Among 13 point defects in crystals that contain gallium, one with a substitution energy of 2.430 eV, within 0.070 eV, is sought. The substitution energy is calculated for one candidate after another with PBEsol in VASP. The change in volume per atom of each candidate is known from earlier calculations and is listed below.

```
candidate    crystal structure                                                             defect  change in volume (%)
AlGa2In2Sb5               Imm2                                         Si-doped, cell of 30 atoms                   0.4
GaIn3O6                     R3                                         Ge-doped, cell of 40 atoms                   0.7
Al3GaSb3As                 R3m                                         Pb-doped, cell of 32 atoms                   2.4
AlGaInN3                  Imm2                                         Si-doped, cell of 30 atoms                  −2.5
GaCuO2                P6_3/mmc                                         Sn-doped, cell of 32 atoms                   4.1
InGaZnO4                   R3m                                         Sn-doped, cell of 28 atoms                   3.7
Al2GaInO6                P-3m1                                         Ti-doped, cell of 40 atoms                   1.9
AlGaO3                     R32                                         Cl-doped, cell of 40 atoms                   5.0
Ga2InP3                  I-4m2                                         Si-doped, cell of 30 atoms                  −0.1
AlGaAg2Se4                 I-4                                         Ge-doped, cell of 32 atoms                   1.0
GaAlSb2                    R3m                                         Cd-doped, cell of 28 atoms                   0.8
GaIn2P3                  I-4m2  Cd-doped, −1% biaxial strain in the (001) plane, cell of 30 atoms                   0.6
GaInO3                     R32                                         Mo-doped, cell of 40 atoms                  −0.4
```

It is known from earlier results for point defects in crystals that contain gallium that the substitution energy is mostly higher when the change in volume per atom is larger. The search is directed accordingly.

A substitution energy of 1.258 eV is obtained for the first candidate, Cd-doped GaIn2P3.

Too low a value is obtained, so the search moves to a larger change in volume per atom. For Ti-doped Al2GaInO6, with 1.9 %, the result is 1.360 eV.

As the value is too low, Sn-doped InGaZnO4 is calculated next, its change in volume per atom being larger at 3.7 %. The result is 1.881 eV.

The value lies below the target. The next candidate, Sn-doped GaCuO2, has a larger change in volume per atom (4.1 %) and yields 2.416 eV.

The target is met by this crystal, so no further candidates are examined.